We wish to determine the pressure for which SnSiO4 (R-3m) has a density of 2.587 g/cm³, allowing a tolerance of 0.009 g/cm³. Each trial is a calculation with rigid-ion Morse, carried out in LAMMPS 22 Jul 2025. The search is restricted to the settings at which runs can be performed, namely 0, 2, 4 and 8 GPa.

The calculation at 2 GPa, our starting point, gives 2.642 g/cm³.

We know from physics that pressure raises the density. With the present value too high, the appropriate next setting is 0 GPa, and the calculation there gives 2.590 g/cm³. The result therefore meets the target within the tolerance. In total, two runs were needed.